Suppose we need the density of Si3Ge (R3m) to be 3.74 g/cm³, within 0.10 g/cm³. We find the share of Si replaced by Sn that achieves this by calculating with PBEsol in the unnamed code at one setting after another. The calculations can only be run at the following settings: 0, 16.7, 50, 83.3 and 100 %.

The first run, at 0 %, gives 3.16 g/cm³. With the starting setting at one extreme and its result too low, the remaining options all lay in one direction. Following that direction, 16.7 % was run next and gave 3.77 g/cm³. This meets the target: at 16.7 %, the value is 3.77 g/cm³. The search took two runs.